This report tracks a search for the strain along [001] under uniaxial stress that brings the density of AlRu (CsCl type) to 8.20 g/cm³ within 0.01 g/cm³, using PET-OMAD-S in UPET 0.3.1. Only the settings -4.5, -3, -1.5 and 0 % are available for runs.

At 0 %, the first run gives 8.08 g/cm³.

The value so far is too low. Since stretching a crystal usually lowers its density, the next run used −1.5 %, which gave 8.12 g/cm³.

A straight line through the last two results meets the target at about −4.5 %, so we run at the nearest available setting, −4.5 %, and get 8.20 g/cm³.

This is within tolerance of the target, so the search ends.

Summary of all runs so far, in the order they were made:

```
strain (%)  density (g/cm³)
0                      8.08
−1.5                   8.12
−4.5                   8.20
```